# Screening sheets that contain platinum for a given ionisation energy

The task is to find, among 10 sheets that contain platinum, one whose ionisation energy is 5.43 eV to within 0.05 eV. Each candidate is calculated in turn with PBEsol in VASP. The table below lists the mean nearest-neighbour distance of each candidate, taken from earlier calculations.

| candidate | mean nearest-neighbour distance (Å) |
|---|---|
| PdPtSe2S2 | 2.280 |
| PtS2 | 2.375 |
| Pt2SnS6 | 2.397 |
| ZrHf2PtS8 | 2.459 |
| HfPtSnSe6 | 2.577 |
| PtO2 | 2.029 |
| PtSnTe4 | 2.722 |
| HfPtSe4 | 2.554 |
| PtSeS | 2.426 |
| PtSn2Se2S4 | 2.476 |

Among sheets that contain platinum, a larger mean nearest-neighbour distance has mostly gone with a lower ionisation energy in earlier results. This tells us where to look first. Our first calculation is for PtS2, with a result of 6.33 eV. Since we are above the target, we move to a larger mean nearest-neighbour distance. The candidate is HfPtSnSe6 (2.577 Å), and it gives 5.53 eV. That is too high, so we turn to a crystal with a larger mean nearest-neighbour distance: PtSnTe4, with 2.722 Å. It gives 4.90 eV. After three runs, the search ends without a match. The results so far, together with the rule that guided the search, place the wanted crystal at a mean nearest-neighbour distance between 2.577 Å and 2.722 Å, but none of the untried candidates falls in that range. The closest result was that of HfPtSnSe6, at 5.53 eV.